**On the biaxial strain in the (0001) plane at which Li5Sb (R32) attains a prescribed density**

At what biaxial strain in the (0001) plane does the density of Li5Sb (R32) come to 2.389 g/cm³, within a tolerance of 0.006 g/cm³? This is settled by calculations at the PET-MAD-S 1.6 level in UPET 0.3.1. Calculations are, however, available only at -0.8, 0, +0.8 and +1.6 %, so the answer must be drawn from these settings alone.

We begin at +0.8 %, which gives 2.345 g/cm³. Because stretching a crystal usually lowers its density, a value that is too low indicates which side of the range to explore. The next run, at −0.8 %, yields 2.402 g/cm³. The results at −0.8 % and +0.8 % fall on either side of the target. A run at the intermediate setting 0 % gives 2.373 g/cm³. Between the neighbouring settings −0.8 % and 0 % the result passes through the target of 2.389 g/cm³, but neither setting brings it within the tolerance. The nearest result is that of −0.8 %, namely 2.402 g/cm³. Interpolating linearly, the target would be reached at approximately −0.44 %.